SrCu2O3 (Cmmm) and its lattice parameter c: a scan of pressure

At which pressure does the lattice parameter c of SrCu2O3 (Cmmm) come to 3.430 Å, within 0.008 Å? Calculations with PBEsol, run in the unnamed plane-wave code, are used to find out. Calculations are available only at 0, 1.5, 3 and 4.5 GPa.

A first run at 1.5 GPa yields 3.449 Å.

At this stage the result is too high. It is known that pressure usually shortens the lattice parameters, so the search moved to 4.5 GPa, which gave 3.372 Å.

The target lies between the results at 1.5 GPa and 4.5 GPa, so the next run is at 3 GPa, between the two. It gives 3.409 Å.

No available setting reaches 3.430 Å within the tolerance. The adjacent settings 1.5 GPa and 3 GPa give results on either side of it. Setting 1.5 GPa is the closer, with 3.449 Å, and a linear estimate between the two gives about 2.2 GPa.